**Finding a crystal with a chosen band gap among crystals that contain zinc**

This search looks among 11 crystals that contain zinc for one whose band gap is 2.582 eV within 0.100 eV, calculating candidates one by one with PBEsol in GPAW 26.7.0. The calculations start from structures that had already been relaxed with PBE.

For each candidate, the mean atomic mass is already available, as shown in the following table.

```
candidate     structure  mean atomic mass (u)
MgZn3Se4           P3m1                 67.04
MgZnO2               Cm                 30.42
ZnSiSe3             R3c                 66.08
ZnAlInO4            R3m                 38.74
Zn3CdTe3S          Pmm2                 90.43
ZnBeO2            I-42d                 26.60
Zn2Cd3S5             Cm                 62.83
Zn4Ni2PdPt         Pmmm                 85.05
MgZnF4             Cmmm                 27.61
Zn2Al3GaO8           Cm                 29.24
Cs2Zn2Br3Cl3      P-6m2                 74.26
```

For crystals that contain zinc, earlier results indicate that the band gap is mostly smaller where the mean atomic mass is higher, and the search made use of this. The first calculation, for Zn3CdTe3S, yields 0.455 eV. With the result too low, the search moves to Zn2Cd3S5, whose mean atomic mass of 62.83 u is lower, and obtains 1.167 eV. Since the result lies below the target, we turn to a crystal with a lower mean atomic mass, namely ZnAlInO4 (38.74 u), which yields 1.669 eV. The result is below the target, so ZnBeO2, with a lower mean atomic mass of 26.60 u, is calculated next and gives 2.552 eV. Since this result lies within the tolerance, the crystal is the one sought, and no further candidates were needed.